The target is a maximum zone-centre phonon frequency without LO shift of 481.28 cm⁻¹ for Zn2CdO3 (Cmc2_1), with an accepted deviation of 1.00 cm⁻¹. The required biaxial strain in the (001) plane is found from a series of PBE calculations in the unnamed plane-wave code. Calculations can be performed only at 0, +1, +2 and +3 %.

The initial setting is 0 %, for which the calculation gives 497.29 cm⁻¹. The first run was made at the extreme setting of the range, and the value obtained there was too high. Only settings on one side remain, so +1 % is run next. It gives 489.10 cm⁻¹. The last two runs are joined by a straight line, which meets the target at roughly +2.0 %. A run at +2 %, the nearest available setting, yields 480.86 cm⁻¹. The search therefore ends, the target of 481.28 cm⁻¹ having been reached within the tolerance after three runs.

For reference, all runs are tabulated below in order of execution.

| strain (%) | max. phonon at Γ, no LO shift (cm⁻¹) |
|---|---|
| 0 | 497.29 |
| 1 | 489.10 |
| 2 | 480.86 |